We sought the share of Si replaced by Ge at which the lattice parameter c of VW2Si6 (C2/m) reached 4.6567 Å to within 0.0100 Å, using PBE calculations in CP2K. The available runs covered 0, 33.3, 50, 83.3 and 100 % and no other settings.

At 0 %, the first result was 4.5284 Å. With the first run at one end of the range and its value too low, the remaining settings all lay on one side. We ran 50 % next and obtained 4.6567 Å. This met the target of 4.6567 Å within the tolerance after two runs in total.